The search concerned 8 crystals that contain hafnium. A maximum zone-centre phonon frequency without LO shift of 784.66 cm⁻¹, with a tolerance of 10.00 cm⁻¹, was to be found, and the candidates were calculated one at a time at the PBEsol level with VASP.

For all candidates, the mean atomic mass was known beforehand. The values are given below.

| candidate | mean atomic mass (u) |
|---|---|
| HfTiC2 (P4/mmm) | 63 |
| Zr3HfN4 (Pm-3m) | 64 |
| HfSi5N8 (F-43m) | 31 |
| RbHf2InO6 (P4/mmm) | 65 |
| SrHfCO (P3m1) | 74 |
| HfPdRuSi2 (I-4m2) | 88 |
| RbHf2GaO6 (P4/mmm) | 61 |
| HfPdSn (half-Heusler) | 135 |

For crystals that contain hafnium, it was found earlier that the maximum zone-centre phonon frequency without LO shift is mostly lower where the mean atomic mass is higher. This trend is used in selecting candidates.

The calculations began with RbHf2InO6, whose maximum zone-centre phonon frequency without LO shift came out as 687.72 cm⁻¹. A result below the target was obtained, so RbHf2GaO6 was selected, having a lower mean atomic mass of 61 u. The calculation gave 757.91 cm⁻¹. The value falls short of the target. Accordingly, HfSi5N8, whose mean atomic mass is lower at 31 u, was calculated next and yielded 1062.72 cm⁻¹. The search was ended without a match. From the results obtained so far and the rule by which the search was guided, the mean atomic mass of the wanted crystal is expected to lie between 31 u and 61 u, but none of the untried candidates falls in that interval. The closest result was obtained for RbHf2GaO6, with 757.91 cm⁻¹.